The question is at which share of As replaced by P the volume per atom of AlGaIn4As6 (Cm) reaches 25.0 Å³, within 0.2 Å³. I answered it with PBE calculations in VASP 6.6.1. We can run the calculations at 0, 16.7, 66.7, 83.3 and 100 % and at no other setting.

At 100 %, the first calculation gives 24.4 Å³.

The opening run was at the limit of the settings and gave too low a value. All other settings are therefore on the same side, and 83.3 % came next. It returned 24.9 Å³.

This is close enough to 25.0 Å³, and the search ends after two runs.